This section searches 9 crystals that contain hafnium for a crystal with a maximum zone-centre phonon frequency without LO shift of 171.49 cm⁻¹, to within 20.00 cm⁻¹. Each candidate in turn is calculated in VASP with rSCAN. As a starting point, the volume per atom of each candidate is taken from earlier calculations and shown in the table.

```json
[
  {"candidate": "HfPt (CsCl type)", "volume per atom (Å³)": 18.10},
  {"candidate": "HfNiSi (half-Heusler)", "volume per atom (Å³)": 15.75},
  {"candidate": "HfN (rock salt)", "volume per atom (Å³)": 11.44},
  {"candidate": "HfPtSi (half-Heusler)", "volume per atom (Å³)": 18.57},
  {"candidate": "HfSiC2 (P3m1)", "volume per atom (Å³)": 13.04},
  {"candidate": "SrHfO3 (cubic perovskite)", "volume per atom (Å³)": 13.78},
  {"candidate": "HfNF (half-Heusler)", "volume per atom (Å³)": 11.13},
  {"candidate": "HfRu (CsCl type)", "volume per atom (Å³)": 16.73},
  {"candidate": "HfPtGe (half-Heusler)", "volume per atom (Å³)": 19.18}
]
```

Previous results for crystals that contain hafnium indicate that a larger volume per atom mostly comes with a lower maximum zone-centre phonon frequency without LO shift. Candidates are chosen with this in mind.

A first calculation, for HfPt, yields a maximum zone-centre phonon frequency without LO shift of 100.81 cm⁻¹.

The result lies below the target. The next candidate therefore has a smaller volume per atom, namely HfRu at 16.73 Å³, and gives 168.18 cm⁻¹.

The crystal sought is therefore this one, found within the tolerance of the target after two runs.